# Searching crystals of space group I4/mmm that contain carbon for a wanted density

I looked for a density of 5.2 g/cm³, within 0.3 g/cm³, among 12 crystals of space group I4/mmm that contain carbon. Each candidate was calculated in turn, using optB88-vdW in CP2K.

The table lists the mean atomic mass of each candidate. These values were known beforehand.

```
candidate  mean atomic mass (u)
Hf2WC3                       96
Li2CN2                       11
Ti2Se2C                      53
Nb2W2C3                      84
Ti2Te2C                      73
LuC2                         66
Hf2Nb2C3                     83
ZrHf2C3                      81
HfTi2CN2                     52
Nb2Si2C3                     40
Ti2VCN2                      31
Hf2TiC3                      73
```

Earlier results for crystals of space group I4/mmm that contain carbon show that those with a higher mean atomic mass mostly have a higher density. I used that to pick the next candidate.

Li2CN2 came first, with a result of 1.5 g/cm³. That falls short. A crystal with a higher mean atomic mass should help, so I ran Nb2Si2C3, whose mean atomic mass is 40 u. It gave 5.7 g/cm³. From the last two results, a linear estimate suggests a mean atomic mass of about 37 u. So I ran Ti2VCN2, whose mean atomic mass of 31 u is closest. That gave 5.5 g/cm³. That matches 5.2 g/cm³ within the tolerance. This is the one. It took three runs.